The question is which strain along [11-20] under uniaxial stress brings the transverse strain of Te (P3_121) to -0.19 %, within 0.04 %. It is answered by PBE+rVV10L calculations carried out with VASP 6.6.1. Runs are available at -1.5, -0.75, +0.75 and +1.5 % and at no intermediate or further settings.

At +1.5 %, the first calculation gives -0.39 %.
So far the result is too low. From physics, a crystal that is stretched in one direction usually shrinks across it. Accordingly, +0.75 % was run next, and it gave -0.19 %.
Since this is close enough to -0.19 %, the search is complete.